Runs with PBE in VASP are used to find a crystal with a formation energy of −0.5108 eV/atom, within 0.0400 eV/atom. There are 10 crystals of space group C2/m that contain iodine to choose from, and they are calculated one at a time. Previous calculations provide the mean nearest-neighbour distance of all candidates. The table below lists them.

| candidate | mean nearest-neighbour distance (Å) |
|---|---|
| CsRbLi4I6 | 3.000 |
| Ca4TeCI2 | 2.797 |
| Bi4PIO4 | 2.432 |
| Ca4SeCI2 | 2.780 |
| Bi4AsTe4I | 3.090 |
| Li12I2BrCl9 | 2.617 |
| GePbI4 | 3.155 |
| Ca4AsPI2 | 3.003 |
| LiAgBi2I8 | 3.064 |
| NaAg4I5 | 3.065 |

For crystals of space group C2/m that contain iodine, earlier results link mean nearest-neighbour distance and formation energy. A higher value of one mostly comes with a higher value of the other. The choice of candidates follows this.

The first run is for Li12I2BrCl9. It gives −1.7019 eV/atom. The target is higher than this. A larger mean nearest-neighbour distance is needed. GePbI4, with 3.155 Å, yields −0.4219 eV/atom. The last two results define a straight line. It reaches the target at a mean nearest-neighbour distance of about 3.118 Å. Bi4AsTe4I is nearest among those left, at 3.090 Å, and it gives −0.1698 eV/atom. For Bi4AsTe4I, the value went the wrong way. The mean nearest-neighbour distance alone does not decide the outcome. The search continues. Since the result is too high, CsRbLi4I6 is chosen next for its smaller mean nearest-neighbour distance of 3.000 Å. Its calculated value is −1.4130 eV/atom. A straight line through the last two results puts the target at a mean nearest-neighbour distance of about 3.065 Å. Among the remaining candidates, NaAg4I5 comes nearest, at 3.065 Å. It gives −0.4886 eV/atom. This is within the tolerance. This crystal is the one sought.